Which of 11 sheets that contain sulfur has an electron affinity of 5.76 eV, within 0.08 eV? We calculate the electron affinity one candidate at a time with PBE+D3(BJ) in VASP. From earlier calculations, the band gap of every candidate is already known:

| candidate | form | band gap (eV) |
|---|---|---|
| WS2 | turned 180°, S over S | 1.66 |
| Bi4Te3S3 | 2 layers | 0.37 |
| NbMoS4 | single layer | 0.00 |
| Zr2HfS6 | single layer | 1.11 |
| HfPt2S6 | single layer | 1.27 |
| GaS | parallel, S over a hollow | 2.10 |
| ZrSnS4 | single layer | 0.29 |
| PtSeS | 4 layers | 0.00 |
| Ga4TeSe2S | 2 layers | 1.35 |
| SnP2S6 | 2 layers | 1.26 |
| Hf3TiS8 | 3 layers | 0.59 |

Guiding the search is a trend seen earlier in sheets that contain sulfur, whose members with a larger band gap mostly show a smaller electron affinity. Starting from WS2, the calculated electron affinity is 3.81 eV. The value lies below the target. Next is NbMoS4, whose band gap of 0.00 eV is smaller, and it gives 5.80 eV. Here the search ends, since this is the crystal that was looked for.